# Crystals that contain titanium: selecting by bulk modulus

Which of these 12 crystals that contain titanium has a bulk modulus of 261.07 GPa, within 5.00 GPa? Each candidate is calculated in turn, with PET-OMAD-S in UPET. Each candidate has a known volume per atom from earlier work. The values are these:

```
candidate	structure	volume per atom (Å³)
Ti8V2C3N3	P3m1	11.182
ZrTiNbN3	Imm2	10.564
Ti3Mo3P4C2	P-3m1	12.961
HfTi7N8	P2/m	9.559
TiPtMo6	Pm-3	15.377
Ti4ZnSnN2	P-6m2	13.326
Zr2TiNbSi8	Amm2	15.275
Ti3Ta3Si4	Amm2	15.066
TiSn3TeSe3S4	Cm	24.401
Ti3TaSi3Ge	Pm	14.880
HfTi2B6	R-3m	8.896
TiNbAl4Cu2	P-4m2	14.761
```

The choice rests on earlier results for crystals that contain titanium. In these, the bulk modulus mostly falls as the volume per atom rises. The search begins with TiSn3TeSe3S4, whose bulk modulus is 36.78 GPa. Since the result is too low, the next candidate has a smaller volume per atom. This is ZrTiNbN3, with 10.564 Å³. Its result: 262.27 GPa. The tolerance is met, so this is the crystal we wanted.